Using PBEsol in VASP, I calculate the Young's modulus of 13 crystals of space group P4/mmm that contain oxygen one at a time until one reaches 301.70 GPa within 8.00 GPa.

For each candidate, the volume per atom from earlier calculations is:

```
candidate    volume per atom (Å³)
Ba2HfNbO6                    14.0
BaNaTa2O6                    13.0
RbHf2AlO6                    14.1
Sr2ZrHfO6                    13.9
Rb4KNaAu2O2                  29.6
ZnCdO2                       11.6
RbHf2InO6                    14.8
BaCa2PbO                     26.0
Ba2MnCrO6                    11.9
Mg2HfTiO6                    12.1
RbHf2GaO6                    14.3
LiGaO2                        8.4
Ba2TiSnO6                    13.4
```

The choice follows what earlier results show for crystals of space group P4/mmm that contain oxygen, namely that the Young's modulus tends to fall as the volume per atom rises. First I calculate Rb4KNaAu2O2 and get 29.20 GPa. The result is below the target. Next is LiGaO2, with a smaller volume per atom of 8.4 Å³, which gives 300.94 GPa. This crystal meets the target, and I end the search.